### Selecting among crystals that contain tin by formation energy

The task is to find, among 10 crystals that contain tin, a crystal with a formation energy of -2.222 eV/atom. The tolerance is 0.090 eV/atom. The calculations use mBEEF in VASP, one candidate at a time. The following table lists the mean nearest-neighbour distance of the candidates. Each value is taken from earlier calculations.

```
candidate,mean nearest-neighbour distance (Å)
Nb6AlSn (Pm-3),2.61
GaAuSnS4 (I-4),2.34
Ge3Sn (P-4m2),2.54
SnSiO4 (I-4),1.67
Cd2SiSnP4 (I-4),2.37
BaAl2SnO6 (P4/mmm),2.00
Si5SnN8 (Pm),1.74
Sn2SeS3 (R-3m),2.60
HfTi5Sn4 (P4/m),2.76
Zr3SnO8 (I-42m),2.03
```

For crystals that contain tin, earlier results link mean nearest-neighbour distance and formation energy. When the mean nearest-neighbour distance is larger, the formation energy is mostly higher as well. This guides the search.

GaAuSnS4 is the first candidate. It gives a formation energy of -0.402 eV/atom. The result is too high. The search moves to a smaller mean nearest-neighbour distance. The next candidate is Si5SnN8, at 1.74 Å. It yields -0.922 eV/atom. This is above the target. A smaller mean nearest-neighbour distance should help. SnSiO4 has a mean nearest-neighbour distance of 1.67 Å, and its result is -2.281 eV/atom. This crystal meets the target within the tolerance. No further candidates are needed.